Finding the pressure that gives Ca4CI4 (I4/mmm) a set volume per atom

Task: find the pressure at which the volume per atom of Ca4CI4 (I4/mmm) reaches 27.79 Å³ within 0.20 Å³, using PBEsol calculations in ABINIT. Runs can be made at 0, 1.5, 3 and 4.5 GPa only.

First, at 0 GPa, the result is 28.30 Å³. So far the value is too high, and pressure lowers the volume per atom. This points to 3 GPa, giving 26.44 Å³. A straight line through the last two runs reaches the target near 0.8 GPa. The nearest available setting, 1.5 GPa, gives 27.29 Å³. The search ends without a match. The results for 0 GPa and 1.5 GPa enclose 27.79 Å³, yet both miss the tolerance, 1.5 GPa being closer with 27.29 Å³. A straight line gives about 0.8 GPa.